### Finding the right strain along [010] under uniaxial stress for a chosen volume per atom in MgZnO2 (Pmn2_1)

We look for the strain along [010] under uniaxial stress that gives MgZnO2 (Pmn2_1) a volume per atom of 12.335 Å³, within 0.006 Å³. Each run is a revPBE+D3 calculation in SIESTA 5.4.2. Runs were possible at a fixed set of settings only. These were -3, -2, -1 and 0 %.

At 0 %, the calculation gives 12.411 Å³. The current value is too high. Here the physics helps, since stretching a crystal usually gives it more volume. The next setting is therefore -1 %. It gives 12.374 Å³. Fitting a straight line to the last two runs gives about -2.1 %. So the next run is at -2 %. It gives 12.338 Å³. This is close enough to the target of 12.335 Å³. The search stops after three runs.